We look for the share of In replaced by Ga at which InP (zinc blende) has a volume per atom of 23.8 Å³, within 0.2 Å³, using PBE calculations in GPAW 26.7.0. Calculations are available only at the following settings: 0, 25, 50, 75 and 100 %.

A first calculation at 100 % yields 21.3 Å³.
Starting at an extreme setting gave a value below the target. The remaining candidates therefore all lie on one side, and 50 % is tried next. The result is 23.7 Å³.
That falls within the tolerance, which ends the search. It took two runs in total.